Among 9 crystals that contain aluminium, the search is for a crystal with a maximum zone-centre phonon frequency without LO shift of 346 cm⁻¹, allowing 3 cm⁻¹. Each candidate's maximum zone-centre phonon frequency without LO shift is computed in turn with PET-OMat-S in UPET 0.3.1. As a guide, the following table gives the mean atomic mass of each crystal, already known.

```
candidate	structure	mean atomic mass (u)
Al5NiCu2	Pmm2	40
Al5SbP4	I-4	38
Al3Cu2Ru5	P2/m	71
Al2NiCu4	R3m	52
AlFe2Co3	P4/mmm	53
Al2Ga3SbAs4	R3m	68
Hf2AlCu	P4/mmm	112
Al3CuIr	P3m1	67
BaAlCuH6	F-43m	26
```

Earlier results for crystals that contain aluminium show that those with a higher mean atomic mass mostly have a lower maximum zone-centre phonon frequency without LO shift, and this guides the choice among the candidates.

Beginning with Al3CuIr, the maximum zone-centre phonon frequency without LO shift is found to be 366 cm⁻¹.

With the value above the target, Al2Ga3SbAs4 is chosen for its higher mean atomic mass of 68 u. Its result is 350 cm⁻¹.

Too high, then. Moving to a higher mean atomic mass leads to Al3Cu2Ru5 (71 u), for which the calculation returns 334 cm⁻¹.

The results gathered so far, read alongside the guiding rule, place the mean atomic mass of the sought crystal somewhere between 68 u and 71 u. No untested candidate sits within those bounds, and so the search ends here. The closest value came from Al2Ga3SbAs4, with 350 cm⁻¹.